The question here is which of the 9 point defects in crystals that contain nitrogen comes to a change in volume per atom of 2.54 %, to within 0.40 %. Calculations are done one candidate at a time, with revPBE in GPAW.

Earlier calculations give the following values of distance to the site's neighbours for the candidates:

| candidate | crystal structure | defect | mean distance to neighbours (Å) |
|---|---|---|---|
| ZrHfN2 | P4/mmm | 25% Pb, +1% biaxial strain in the (001) plane | 2.438 |
| HfN | rock salt | 12.5% Zr | 2.307 |
| AlBN2 | P3m1 | 25% C, −1% biaxial strain in the (0001) plane | 1.821 |
| Ta3Mo3N4 | P4mm | 25% P | 2.632 |
| TaMo3N4 | P-6m2 | 25% C | 2.212 |
| ScAl3N4 | Pm-3m | 25% O | 2.152 |
| Ti4AlN3 | P6_3/mmc | 16.7% As | 2.718 |
| InN | wurtzite | 25% C | 2.242 |
| ZrTiRuN3 | P3m1 | 16.7% S | 2.800 |

Earlier results for point defects in crystals that contain nitrogen show that those with a larger distance to the site's neighbours mostly have a larger change in volume per atom, and this guided the choice of candidates. First candidate: Ti4AlN3 with 16.7% As, 7.94 %. The value is above the target, so HfN with 12.5% Zr is chosen for its smaller distance to the site's neighbours of 2.307 Å. Its result is 0.25 %. Draw a straight line through the last two results. It reaches the target near a distance to the site's neighbours of 2.429 Å. The closest remaining candidate is ZrHfN2 with 25% Pb (2.438 Å), and it gives 2.81 %. The result lies within the tolerance, which makes this the crystal being looked for.